**Which biaxial strain in the (0001) plane gives WMoSe4 (P-6m2) the wanted density**

For WMoSe4 (P-6m2), the biaxial strain in the (0001) plane is varied until the density reaches 8.085 g/cm³, within 0.020 g/cm³. Each value comes from LDA in SIESTA 5.4.2. Runs are only possible at the settings -1.2, 0, +1.2 and +2.4 %.

Starting at -1.2 %, the result is 8.553 g/cm³. The value so far is too high. Since stretching a crystal usually lowers its density, the next setting is 0 %, which gives 8.393 g/cm³. From a linear estimate the target lies at about +2.3 %. Running at the nearest setting, +2.4 %, yields 8.088 g/cm³. The result lies within the tolerance, and the search ends after three runs.